Biaxial strain in the (001) plane as a means to set the mean nearest-neighbour distance of Hf5TaN6 (Amm2)

The target is a mean nearest-neighbour distance of 2.248 Å ± 0.001 Å for Hf5TaN6 (Amm2). The required biaxial strain in the (001) plane is found from SevenNet-0 runs in SevenNet. The accessible settings are restricted to -1.6, -0.8, 0, +0.8 and +1.6 %.

A first calculation at 0 % yields 2.252 Å. With the value too high, the next step follows from physics: stretching a crystal usually moves its atoms apart. Hence -1.6 %, giving 2.242 Å. A straight line through the last two runs reaches the target at about -0.64 %. The nearest available setting, -0.8 %, gives 2.248 Å. This is within tolerance, and the search ends.

The following table collects all runs above, in order of execution.

| strain (%) | mean nearest-neighbour distance (Å) |
|---|---|
| 0 | 2.252 |
| -1.6 | 2.242 |
| -0.8 | 2.248 |